**Finding the biaxial strain in its plane that gives GeBiSbS4 (single layer) a chosen film height**

For GeBiSbS4 (single layer), we look for the biaxial strain in its plane that brings the film height to 9.65 Å, allowing a tolerance of 0.02 Å. Each run is an LDA calculation in VASP 6.6.1. We are restricted here to a fixed set of settings, namely 0, +0.8, +1.6 and +3.2 %.

A first run at 0 % gives a value of 9.81 Å.

Too high at the first, end-of-range setting. That leaves settings on one side only. The next, +0.8 %, gives 9.72 Å.

Fitting a straight line to the last two points, we expect the target at roughly +1.42 %. The closest available choice, +1.6 %, yields 9.65 Å.

Since this falls within the tolerance, the search ends after three runs.

The table below lists all the runs described above, in the order in which they were carried out.

\begin{tabular}{lr}
\hline
strain (\%) & height (Å) \\
\hline
0 & 9.81 \\
0.8 & 9.72 \\
1.6 & 9.65 \\
\hline
\end{tabular}